## Which of the crystals of space group Aem2 has the density we want?

Here we have 9 crystals of space group Aem2, and we look for one with a density of 11.0 g/cm³, within 0.1 g/cm³. The density is calculated for one candidate at a time with PBE in GPAW.

For every candidate, the mean atomic mass is known in advance:

| candidate | mean atomic mass (u) |
|---|---|
| ZnGa2S4 | 47.6 |
| AlGa | 48.4 |
| ZnGa2Te4 | 102.2 |
| ScAl2InN4 | 33.7 |
| GaInCu2Se4 | 78.4 |
| GaCuSeS | 61.1 |
| In2CuAgSe4 | 89.6 |
| Ta3S2 | 121.4 |
| AlGaAg2S4 | 55.1 |

Here is a helpful pattern from earlier results: among crystals of space group Aem2, the mean atomic mass and the density mostly rise together. So we let the mean atomic mass guide our choice. The first candidate is ZnGa2Te4, which gives 5.4 g/cm³. The value is below the target. We move to a higher mean atomic mass and pick Ta3S2, with 121.4 u, which gives 10.9 g/cm³. This crystal matches the target of 11.0 g/cm³, so we are done after two runs.